Calculations with PBE+D3(BJ) in GPAW 26.7.0 were performed for one candidate at a time, to identify which of 14 crystals that contain sulfur has a density of 5.89 g/cm³ within 0.09 g/cm³.

For all candidates, the mean atomic mass is already known and is given in the following table.

| candidate | mean atomic mass (u) |
|---|---|
| ZrReTe2S2 (P-6m2) | 99.5 |
| In2SeS (P-6m2) | 85.2 |
| TaNbW2SeS7 (Pm) | 78.7 |
| Ti5Te4Se5S (P3m1) | 78.4 |
| TiSnSe3S (Cm) | 72.6 |
| Ga4Te3S3 (Cm) | 75.8 |
| NbWS4 (Pmma) | 67.5 |
| Hf3Se2S4 (P-3m1) | 91.3 |
| W2Sn2Se5S3 (Pm) | 91.3 |
| ZrHf2Ti2S10 (C2) | 57.6 |
| Sn5Se2S8 (P-3m1) | 67.2 |
| BiSb3Te3S3 (Cm) | 105.3 |
| NbFeW2S8 (P3m1) | 64.4 |
| TaAlS4 (P-6m2) | 56.0 |

Among crystals that contain sulfur, a higher mean atomic mass has mostly gone with a higher density in earlier results, and the selection was made accordingly.

For BiSb3Te3S3, the first candidate, the calculated density is 6.34 g/cm³. Too high. Moving to a lower mean atomic mass, the next candidate is ZrReTe2S2 (99.5 u), which yields 7.46 g/cm³. Contrary to the expected trend, the result for ZrReTe2S2 is further from the target. The mean atomic mass is therefore not all that counts. Further candidates were calculated. To lower the result, a candidate with a lower mean atomic mass was selected: TiSnSe3S, with 72.6 u. It gives 5.27 g/cm³. Connecting the last two results by a straight line gives a mean atomic mass of about 80.2 u for the target. The next candidate, TaNbW2SeS7 (78.7 u), gives 7.13 g/cm³. Linear estimate: a mean atomic mass of about 74.6 u. Nearest remaining candidate: Ga4Te3S3, with 75.8 u. Result: 5.53 g/cm³. To raise the result, a candidate with a higher mean atomic mass was selected: Ti5Te4Se5S, with 78.4 u. It gives 5.85 g/cm³. With this result within the tolerance, the search is complete. It required six runs.